The aim is to find the strain along [100] under uniaxial stress at which CsK3Hg4Sb4 (P2/m) has a mean nearest-neighbour distance of 3.1925 Å, within 0.0010 Å. The runs were made with PET-OMat-S in UPET 0.3.1. Runs are possible at 0, +1.5, +3 and +4.5 %, and not at any setting in between.

A first run is made at 0 %. It gives 3.1806 Å. It is known that stretching a crystal usually moves its atoms apart. As the value obtained so far is too low, the search moves to +1.5 %, and the result there is 3.1926 Å. This is within the tolerance of the target, so the search ends after two runs.